## Screening single layers that contain sulfur by minimum direct gap

The task was to find, among 15 single layers that contain sulfur, one whose minimum direct gap was 1.80 eV within 0.08 eV. Candidates were calculated one at a time with LAK in VASP. Values of mean nearest-neighbour distance for all candidates were already available from earlier calculations:

```
candidate,mean nearest-neighbour distance (Å)
SnSeS,2.6489
Zr2TiSe3S3,2.5372
HfSeS,2.6023
GeS2,2.2470
ScSbTe2S,2.8467
GaS,2.3559
SrBiS2F,2.5760
InGe2SbS5,2.6900
Sc2TeSeS,2.6808
W3MoS8,2.4168
InS,2.5511
AlS,2.3108
Bi2S3,2.8092
InSbTe2S,2.8959
WS2,2.4250
```

For single layers that contain sulfur, a larger mean nearest-neighbour distance had mostly come with a smaller minimum direct gap in earlier results, so the search followed that trend.

For the first candidate, GaS, the minimum direct gap came out as 3.11 eV. Too high: the next choice was InGe2SbS5, whose mean nearest-neighbour distance was larger at 2.6900 Å. The result was 1.25 eV. The linear estimate pointed to a mean nearest-neighbour distance of about 2.5912 Å. Among the remaining candidates, HfSeS was nearest with 2.6023 Å, and it gave 2.20 eV. A straight line through the last two results put the target at a mean nearest-neighbour distance of about 2.6392 Å. Of those left, SnSeS came nearest, at 2.6489 Å, and gave 2.01 eV. From a straight line through the two latest results, the target lay near a mean nearest-neighbour distance of 2.7004 Å. We took Sc2TeSeS, at 2.6808 Å, and obtained 1.79 eV. This was the crystal the search had been looking for, found after five runs.